# Matching a target shear modulus within a set of crystals that contain lithium

Search among 11 crystals that contain lithium for a shear modulus of 40.53 GPa, within 1.00 GPa. Method: r2SCAN in GPAW 26.7.0, one candidate per run.

Previously calculated volumes per atom of the candidates are as follows.

| candidate | volume per atom (Å³) |
|---|---|
| LiGaHg2Te4 (I-4) | 32.5 |
| CsLiCl2 (P4/nmm) | 28.4 |
| Li2CdGe (Heusler) | 16.4 |
| Li2TlPb (Heusler) | 21.4 |
| LiCd (Fd-3m) | 18.5 |
| Li2CdPb (Heusler) | 19.7 |
| LiIn2Rh (Heusler) | 17.0 |
| NaLiCl2 (P4/mmm) | 19.6 |
| LiPb (P4/mmm) | 22.3 |
| Li2AlPt (F-43m) | 13.7 |
| LiCl (rock salt) | 16.8 |

Earlier results for crystals that contain lithium show that those with a larger volume per atom mostly have a lower shear modulus. This guides the choice of candidates.

Starting with LiGaHg2Te4, the calculation gives 14.33 GPa. Below target. NaLiCl2, whose volume per atom is smaller at 19.6 Å³, gives 20.55 GPa. The value is too low. Li2AlPt, with a smaller volume per atom of 13.7 Å³, comes next and gives 40.82 GPa. This crystal satisfies the search for 40.53 GPa. Total: three runs.